### Finding a target Young's modulus among crystals that contain phosphorus

The task: among 11 crystals that contain phosphorus, find a crystal with a Young's modulus of 70.92 GPa, within 5.00 GPa. UPET 0.3.1 with PET-OMat-S calculates one candidate after another.

The table below lists the volume per atom of every candidate, taken from earlier calculations.

```
candidate     structure  volume per atom (Å³)
Al2In4Sb3P3        P3m1                29.205
Al5SbAs3P           R3m                24.211
Al3As2P              Cc                22.599
AlIn4P2N3           R3m                18.550
TaNb3P2N2            Pm                13.761
MnCdPI             P3m1                24.068
Al3In4As4P3         R3m                25.559
Zr4Co4Sb3P        P-43m                18.037
Al3BSbP3           P3m1                20.279
FeMoBiP              Pm                17.031
Ga3In3SbAsP4         Pm                25.543
```

Among crystals that contain phosphorus, a larger volume per atom mostly goes with a lower Young's modulus, as earlier results show. The search uses this to choose its candidates. We begin with Al3BSbP3 and obtain 90.63 GPa. This is too high, so the next candidate has a larger volume per atom: Al3As2P, with 22.599 Å³. It gives 104.45 GPa. Against the rule of thumb, Al3As2P takes us further from the target. The volume per atom does not decide the outcome alone. A larger volume per atom should bring the value down, so we try Ga3In3SbAsP4 (25.543 Å³) and find 82.33 GPa. A linear estimate from the last two results points to a volume per atom near 27.062 Å³. The closest remaining candidate is Al3In4As4P3 (25.559 Å³), which yields 83.17 GPa. Al3In4As4P3 does not follow the rule of thumb: its result lies further from the target, so more than the volume per atom matters. A larger volume per atom should bring the value down, so we try Al2In4Sb3P3 (29.205 Å³) and find 67.69 GPa. So the search ends here, with the crystal it looks for.